Finding the biaxial strain in the (0001) plane that gives MoTeS (R3m) a target mean nearest-neighbour distance

At which biaxial strain in the (0001) plane does the mean nearest-neighbour distance of MoTeS (R3m) come to 2.484 Å, within 0.002 Å? To answer this, PET-OMAD-S+D3(BJ) calculations are run in UPET at several settings. Only the settings -3, -1.5, 0, +1.5 and +3 % can be computed.

Starting at 0 %, the calculation returns 2.493 Å. The current result is too high. Since stretching a crystal usually moves its atoms apart, the next setting is chosen on the side that corrects this, which is −1.5 %. It gives 2.484 Å. This value matches 2.484 Å within the tolerance, which ends the search.